## Screening crystals that contain gallium for a specified band gap

The question was which of 12 crystals that contain gallium has a band gap of 0.95 eV, within 0.10 eV. The band gap was calculated with r2SCAN+rVV10 in VASP, for one candidate at a time. All structures used here had first been relaxed with PBEsol.

For each candidate, the mean atomic mass, which was known beforehand, is given in the following table.

```json
[
  {"candidate": "Ga2In2As3P", "structure": "R3m", "mean atomic mass (u)": 78},
  {"candidate": "Al2GaSb3", "structure": "Cm", "mean atomic mass (u)": 81},
  {"candidate": "YGaInN3", "structure": "Cm", "mean atomic mass (u)": 53},
  {"candidate": "Ga5SbAs2P2", "structure": "I-4m2", "mean atomic mass (u)": 68},
  {"candidate": "Sc2AlGa3PN5", "structure": "P3", "mean atomic mass (u)": 36},
  {"candidate": "RbGaH4", "structure": "I-4m2", "mean atomic mass (u)": 27},
  {"candidate": "Al2GaIn3Sb3As3", "structure": "Cm", "mean atomic mass (u)": 88},
  {"candidate": "YScTa2Ga4As4", "structure": "C222", "mean atomic mass (u)": 90},
  {"candidate": "AlGa2N3", "structure": "Pm", "mean atomic mass (u)": 35},
  {"candidate": "Al3Ga2AsP4", "structure": "R3m", "mean atomic mass (u)": 42},
  {"candidate": "TaGaPb2N4", "structure": "P4mm", "mean atomic mass (u)": 90},
  {"candidate": "Ga2Tl2Bi3Sb", "structure": "Pm", "mean atomic mass (u)": 162}
]
```

Among crystals that contain gallium, earlier results indicate that the band gap is mostly smaller where the mean atomic mass is higher. This served as a guide in the search.

The first calculation was done for YScTa2Ga4As4 and gave a band gap of 0.00 eV.

To bring the result up, Ga5SbAs2P2 was taken next, as its mean atomic mass of 68 u is lower. It gave 0.86 eV.

This lies within the tolerance, and the search was stopped after two runs, with this crystal as the result.